Screening crystals that contain tantalum by density of states near the Fermi level

Target: a density of states near the Fermi level of 0.690 states/eV per atom, within 0.050 states/eV per atom. Candidates: 11 crystals that contain tantalum. Each is calculated in turn with PW91, using VASP 6.6.1. Earlier calculations give the mean nearest-neighbour distance of each candidate:

| candidate | mean nearest-neighbour distance (Å) |
|---|---|
| Zr2TaNbN4 (P-6m2) | 2.2409 |
| Ta2W (I4/mmm) | 2.8022 |
| TaRu (P4/mmm) | 2.7617 |
| TaPt6SiGe (P-6) | 2.5238 |
| TaRu (CsCl type) | 2.7517 |
| TaSi (CsCl type) | 2.7353 |
| TaIr6SiGe (P-6) | 2.6038 |
| TiTaSi2Ge2 (F222) | 2.5932 |
| TaW (Cmmm) | 2.7889 |
| TaV (CsCl type) | 2.7463 |
| TaN (wurtzite) | 1.9815 |

For crystals that contain tantalum, a larger mean nearest-neighbour distance has mostly gone with a higher density of states near the Fermi level in earlier results, and the choice follows this.

First candidate: TaPt6SiGe, with 0.389 states/eV per atom. Since the value is too low, the next candidate has a larger mean nearest-neighbour distance: TaSi, with 2.7353 Å. Result: 0.794 states/eV per atom. To lower the result, the next crystal has a smaller mean nearest-neighbour distance: TaIr6SiGe, 2.6038 Å, giving 0.707 states/eV per atom. With this result the target 0.690 states/eV per atom is met, and this crystal is the answer.